**Finding the pressure that gives Ga2In2Se3S (P3m1) the wanted lattice parameter a**

Using r2SCAN+D3(BJ) in VASP 6.6.1, I search for the pressure at which the lattice parameter a of Ga2In2Se3S (P3m1) equals 3.794 Å, within 0.002 Å. I can only run the calculation at the following settings: 0, 0.5, 1 and 2 GPa.

A run at 0 GPa comes first, and it yields 3.839 Å. My result is too high at this point. Since pressure usually shortens the lattice parameters, the next setting should be 0.5 GPa. It gives 3.827 Å. A linear estimate based on the last two runs gives about 1.87 GPa. Since 2 GPa is the nearest setting available, I run it and find 3.795 Å. With this I have reached 3.794 Å within the tolerance, after three runs in all.